### Dependence of the c-axis lattice thermal conductivity at 300 K of AlGa2As3 (I-4m2) on the strain along [100] under uniaxial stress

This section determines the strain along [100] under uniaxial stress that brings the c-axis lattice thermal conductivity at 300 K of AlGa2As3 (I-4m2) to 23.4 W/(m K), to within 0.1 W/(m K), using PET-MAD-S 1.6 as implemented in UPET 0.3.1. Calculations are available only at the settings 0, +0.75, +1.5 and +2.25 %.

Starting at 0 %, the calculation produces 25.8 W/(m K). First run: extreme setting, value too high. Only the settings on one side remain, so +1.5 % comes next. Result: 23.9 W/(m K). The value moved toward the target without reaching it. Continuing in the same direction, a run at +2.25 % gives 23.4 W/(m K). This is close enough to the target of 23.4 W/(m K), and the search stops.